## Searching among crystals that contain sulfur for a wanted effective electron mass

We search 11 crystals that contain sulfur for an effective electron mass of 0.246 mₑ, within 0.020 mₑ, running PBEsol in VASP 6.6.1 for one candidate at a time. Earlier calculations give the following values of band gap for the candidates:

| candidate | structure | band gap (eV) |
|---|---|---|
| In2CdSe2S2 | C2 | 1.075 |
| Mg4Cd4Se3S5 | R3m | 1.049 |
| LiY3Se2S3 | P-62m | 2.144 |
| Li2CdSnS4 | I-42m | 1.858 |
| TiS2 | I-42d | 1.364 |
| SrCdS2O8 | Amm2 | 2.974 |
| MgS2 | Pa-3 | 2.339 |
| Bi4S3O3 | P2/m | 0.334 |
| Pb4TeSO10 | Cm | 1.327 |
| MgBeCd2S4 | P3m1 | 1.696 |
| In4Te3S3 | P1 | 0.877 |

The choice is guided by earlier results for crystals that contain sulfur, where a larger band gap mostly went along with a larger effective electron mass.

The calculation for TiS2, our first candidate, gives an effective electron mass of 1.286 mₑ.

The value is above the target. A smaller band gap is therefore sought, and Bi4S3O3 (0.334 eV) is calculated next, giving 0.236 mₑ.

This crystal meets the target, and the search ends after two runs.